At which pressure does LiI (rock salt) reach a mean nearest-neighbour distance of 2.9412 Å, within 0.0070 Å? This is answered with PBE calculations in CP2K 2026.2. Only the settings 0, 1, 2, 3 and 4 GPa are available for calculation.

Starting at 0 GPa, the result is 3.0250 Å.
The last result was too high. The relevant physical fact is that pressure usually brings the atoms closer together. Accordingly, 1 GPa was chosen next. This run gave 2.9805 Å.
A linear estimate from the last two runs places the target near 1.9 GPa. The run at 2 GPa, the nearest available setting, gives 2.9435 Å.
This run at 2 GPa gives 2.9435 Å, which meets the target of 2.9412 Å. The search took three runs.

The table below summarizes the runs described above in their original sequence.

```
pressure (GPa)  mean nearest-neighbour distance (Å)
0                                            3.0250
1                                            2.9805
2                                            2.9435
```